We look for the pressure at which ZnPbSeS (P3m1) has a volume per atom of 26.56 Å³. A deviation of up to 0.20 Å³ is accepted. Each run is a PET-OMat-S calculation with UPET 0.3.1. Runs can be done at 0, 2, 4 and 6 GPa and nowhere else. Any answer has to come from one of these settings.

Starting point: 0 GPa. This gives 29.10 Å³. So far the result is too high. From physics, pressure lowers the volume per atom. The next setting is chosen on the side this points to. 2 GPa gives 27.70 Å³.

A straight line through the last two points hits the target near 3.6 GPa. Running at 4 GPa, the closest setting, gives 26.57 Å³. That is within the tolerance of the target. The search ends here.